Tuning the volume per atom of CoCu3Au2 (P2/m) by biaxial strain in the (001) plane

To determine the biaxial strain in the (001) plane that gives CoCu3Au2 (P2/m) a volume per atom of 13.59 Å³ (within 0.01 Å³), I performed calculations with EAM in LAMMPS 22 Jul 2025. The available data are limited to the settings -0.5, 0, +0.5 and +1 %.

The first run, at 0 %, gives 13.50 Å³. The search has so far produced a value that is too low. As stretching a crystal usually gives it more volume, the setting to try next is +1 %. Its result is 13.66 Å³. A straight line through the last two runs reaches the target at about +0.56 %. The nearest available setting is +0.5 %, and there I obtain 13.58 Å³. The result falls within the tolerance, and three runs were enough to reach it.